## Lattice parameter b of GeSnS2 (P2_1/c) as a function of share of S replaced by Se

This section determines the share of S replaced by Se at which the lattice parameter b of GeSnS2 (P2_1/c) reaches 4.476 Å, within 0.006 Å. The question is answered by calculations with r2SCAN+rVV10 in VASP 6.6.1. For this purpose, computations are limited to the values 0, 12.5, 50, 87.5 and 100 %.

An initial calculation at 100 % yields 4.573 Å.

A result above the target at the outermost setting leaves only one direction open for the search. The calculation proceeds to 50 %, which gives 4.536 Å.

The last run approached the target but did not reach it. Continuing in the same direction, a calculation at 12.5 % returns 4.474 Å.

The value falls within the accepted tolerance, which brings the search to an end after three runs.

An interpolation between the runs indicates that exactly 4.476 Å corresponds to about 13.7 %.

The table that follows lists each run in the order in which it was made.

```
share replaced (%)	b (Å)
100	4.573
50	4.536
12.5	4.474
```